Locating a wanted mean nearest-neighbour distance among crystals that contain niobium

The aim is to identify, among 11 crystals that contain niobium, one with a mean nearest-neighbour distance of 2.203 Å within 0.030 Å, and to this end the candidates are calculated one at a time with PBE in Quantum ESPRESSO 7.5. Each candidate's mean atomic mass is available beforehand and is given in the following table.

```
candidate         mean atomic mass (u)
Nb5C2N3 (R-3m)                      53
NbBiO4 (Cmmm)                       61
NaLiTaNbO6 (C2)                     40
TaNbN2 (P-6m2)                      75
TaNbTe8 (P422)                     129
KNaNbSe2 (P3m1)                     63
NbPb2SbO6 (Amm2)                    73
TaNbO5 (Cmcm)                       51
Nb3Ge (Pm-3n)                       88
HfNbSiC (R3m)                       78
NbCrSi (P-62m)                      58
```

Among crystals that contain niobium, a higher mean atomic mass has mostly gone together with a larger mean nearest-neighbour distance in earlier results, which provides a guide for the search.

1. The search begins with NbBiO4, whose mean nearest-neighbour distance comes out as 2.053 Å.
2. The result is too low, so a candidate with a higher mean atomic mass is needed, and NbPb2SbO6, at 73 u, gives 2.004 Å.
3. The result for NbPb2SbO6 moved away from the target, contrary to the rule of thumb, which shows that the mean atomic mass is not all that counts. The search nevertheless continues. Because the value is below the target, Nb3Ge is tried next, since its mean atomic mass of 88 u is higher. It returns 2.655 Å.
4. Drawing a straight line through the two most recent results places the target near a mean atomic mass of 78 u, so HfNbSiC, the closest of those left at 78 u, is calculated next and yields 2.357 Å.
5. The last two results, joined by a straight line, point to a mean atomic mass of about 73 u. The search therefore continues with TaNbN2, whose mean atomic mass of 75 u is the closest among those left, and obtains 2.216 Å.

It follows that this is the crystal being looked for, found after five runs.